**A target ionisation energy among films that contain gallium**

The workflow calculates the ionisation energy of 11 films that contain gallium, one at a time. It stops when a result lies within 0.03 eV of 4.99 eV. The calculations use PBEsol in VASP. Earlier calculations give the band gap for every candidate. They are listed below.

```
candidate         crystal structure                     film  band gap (eV)
GaIn2P3(100)                  I-4m2                    8.1 Å           1.11
GaP(11-20)                 wurtzite                   11.5 Å           1.42
Ga2Se3(010)                      Cc                    5.8 Å           1.37
AlGa3As3P(11-20)                R3m                    9.9 Å           0.71
ScGa2InO6(100)                    –  13 Å, Sc at the surface           2.38
Al2Ga3Sb4As(100)               Imm2                    4.3 Å           0.77
AlGaIn2As3P(010)                 Cm                   10.3 Å           0.82
Ga5SbP4(100)                  I-4m2                    7.9 Å           0.47
Ga2SbAs(110)                      –   9 Å, As at the surface           0.57
AlGaSbP(11-20)                 P3m1                    6.1 Å           0.38
Ga4Sb2AsP(010)                   Cm                    4.1 Å           1.26
```

Among films that contain gallium, a larger band gap mostly goes with a higher ionisation energy. The search uses this to choose the next candidate.

The first calculation is for Ga2Se3(010). The ionisation energy is 5.51 eV. The target is lower than this result. The next choice is Al2Ga3Sb4As(100), whose band gap is smaller, at 0.77 eV. It gives 4.92 eV. The linear estimate through the last two points is a band gap of about 0.84 eV. No remaining candidate matches it exactly. AlGaIn2As3P(010) is nearest, at 0.82 eV, and gives 5.10 eV. The search ends without a match. The results so far and the search rule place the wanted band gap between 0.77 eV and 0.82 eV. None of the untried candidates has a value in that range. The closest result was for Al2Ga3Sb4As(100), with 4.92 eV.